Which of 11 aluminium-doped crystals has a substitution energy of 3.422 eV, within 0.030 eV? The substitution energy is calculated with PBE in GPAW 26.7.0, one candidate at a time. The change in volume per atom of the candidates, from earlier calculations, is as follows.

\begin{tabular}{lrrr}
\hline
candidate & crystal structure & defect & change in volume (\%) \\
\hline
Ge3Sn & P3m1 & Al-doped, cell of 36 atoms & 0.060 \\
LiC & Immm & Al-doped, −1.5\% biaxial strain in the (100) plane, cell of 32 atoms & 3.315 \\
Si3Ge & P3m1 & Al-doped, −1.5\% biaxial strain in the (0001) plane, cell of 36 atoms & 0.509 \\
SiGe5 & P3m1 & Al-doped, cell of 24 atoms & 0.936 \\
SiGe & Cm & Al-doped, cell of 24 atoms & 1.175 \\
SnC7 & P-43m & Al-doped, cell of 32 atoms & -3.183 \\
SiGe3 & R-3m & Al-doped, cell of 32 atoms & 0.775 \\
GaIn2SbAs2 & P3m1 & Al-doped, cell of 24 atoms & -0.026 \\
GaBAs2 & R3m & Al-doped, cell of 28 atoms & -0.089 \\
CaZn2As2 & P-3m1 & Al-doped, cell of 30 atoms & 1.049 \\
GeSnC2 & P3m1 & Al-doped, cell of 32 atoms & -0.103 \\
\hline
\end{tabular}

For aluminium-doped crystals, earlier results show that change in volume per atom and substitution energy mostly rise together: a larger change in volume per atom usually means a higher substitution energy. The choice follows from this.

We begin with Al-doped SnC7. Its substitution energy comes out as -4.047 eV. This is too low, so the next candidate should have a larger change in volume per atom: Al-doped SiGe, with 1.175 %. It gives 0.548 eV. The result is below the target. We therefore turn to a crystal with a larger change in volume per atom, namely Al-doped LiC (3.315 %), and obtain 3.411 eV. This crystal meets the target of 3.422 eV within the tolerance, so it is the one we wanted.